We seek the biaxial strain in the (11-20) plane that brings the band gap of Si4SnC5 (P3m1) to 1.908 eV, within 0.006 eV, using GFN1-xTB calculations in tblite. Given: calculations can be carried out at 0, +0.5, +1 and +1.5 % and at no intermediate or further setting.

Run 1 (0 %): 2.034 eV. Since the first run already sat at an end of the range and came out too high, every remaining candidate lies on one side of it. Next: +0.5 %. Result: 1.993 eV. By a straight line through the last two points, the target lies at about +1.54 %. Next run at +1.5 %, the nearest possible setting, gives 1.911 eV. This is close enough to the target, and the search ends here after three runs.